# Locating a prescribed electron affinity among films with (100) faces that contain phosphorus

Task: among 12 films with (100) faces that contain phosphorus, find one with an electron affinity of 3.773 eV (tolerance 0.060 eV). Method: HSE06@PBE, in GPAW, one candidate per run. All structures were first relaxed with PBE. Band gap of the candidates, from earlier calculations:

| candidate | crystal structure | film | band gap (eV) |
|---|---|---|---|
| KLi2PS4(100) | I-42m | 16.3 Å | 3.48 |
| GaInP2(100) | Pmn2_1 | 8.1 Å | 2.38 |
| In3AsP2(100) | I-4m2 | 6.4 Å | 1.18 |
| Ga6AsP5(100) | C2 | 17.6 Å | 1.70 |
| Ga2AsP(100) | C2/m | 13.1 Å | 0.70 |
| AlGa2As2P(100) | Imm2 | 8.0 Å | 1.84 |
| GaPSe4(100) | I-4 | 6.0 Å | 2.48 |
| Al2InP3(100) | Imm2 | 8.0 Å | 2.25 |
| Al5P4N(100) | Imm2 | 5.6 Å | 1.17 |
| Al10Ga5As9P6(100) | – | 10 Å, P at the surface | 1.56 |
| Al4GaP5(100) | I-4 | 13.1 Å | 1.49 |
| SrZnPF(100) | – | 8 Å, Zn at the surface | 2.00 |

Trend for films with (100) faces that contain phosphorus from earlier results: larger band gap, mostly smaller electron affinity. The candidates are chosen accordingly.

Run 1, KLi2PS4(100): 3.058 eV. Below the target, so the choice moves to a smaller band gap. GaInP2(100) (2.38 eV) gives 3.475 eV. A straight line through the last two results puts the target at a band gap of about 1.59 eV. Nearest among those left: Al10Ga5As9P6(100) (1.56 eV), which gives 4.175 eV. Linear estimate from the last two results: band gap about 2.03 eV. Closest remaining candidate: SrZnPF(100), at 2.00 eV. Result: 2.376 eV. The last two results, joined by a straight line, place the target near a band gap of 1.66 eV. Ga6AsP5(100), with 1.70 eV, comes nearest and gives 3.942 eV. Estimate (straight line, last two results): band gap of 1.73 eV. Remaining candidate closest to it: AlGa2As2P(100), 1.84 eV. Result: 3.781 eV. The result matches the target 3.773 eV, so this is the crystal looked for. The search stops after six runs.